## Finding the biaxial strain in the (0001) plane that sets the mean nearest-neighbour distance of TiAl3O6 (R3)

This search looks for the biaxial strain in the (0001) plane at which TiAl3O6 (R3) has a mean nearest-neighbour distance of 1.8996 Å, within 0.0010 Å. Each run uses MACE-MPA-0 in MACE. Runs are available only at 0, +0.75, +1.5 and +2.25 %.

At 0 %, the first run gives 1.8852 Å. The last result was too low. The next setting was chosen on the side indicated by a known effect. That effect is that stretching a crystal usually moves its atoms apart. With +0.75 %, the value is 1.8927 Å. The last two runs, joined by a straight line, point to about +1.44 %. The next run is at +1.5 %, the nearest setting. It gives 1.9003 Å. This is within the tolerance of the target, so the search stops.